I looked for a crystal among 12 crystals of space group P3 with a density of 12.93 g/cm³ within 0.40 g/cm³, calculating one candidate at a time with PBE in VASP.

For every candidate, the mean atomic mass is known in advance:

| candidate | mean atomic mass (u) |
|---|---|
| LiMoP2O8 | 24.40 |
| Pd6SiGe2 | 90.21 |
| ZrSi3O8 | 25.29 |
| Ta3Cr2WC6 | 75.23 |
| TiSi3O8 | 21.68 |
| Hf3W2MoN6 | 90.26 |
| AlGaInB3P3N3 | 31.57 |
| K3SO2 | 30.23 |
| Si5Ge7 | 54.07 |
| SiGeO4 | 27.45 |
| SiGe3O8 | 31.16 |
| HfSi3O8 | 32.56 |

In earlier results for crystals of space group P3, the density was mostly higher where the mean atomic mass was higher. I took this as the guide for the search.

The first candidate is SiGeO4, with a density of 2.66 g/cm³. Too low. I moved to a higher mean atomic mass with Hf3W2MoN6 (90.26 u), which gives 12.85 g/cm³. This crystal is the one being sought, so the search ends after two runs.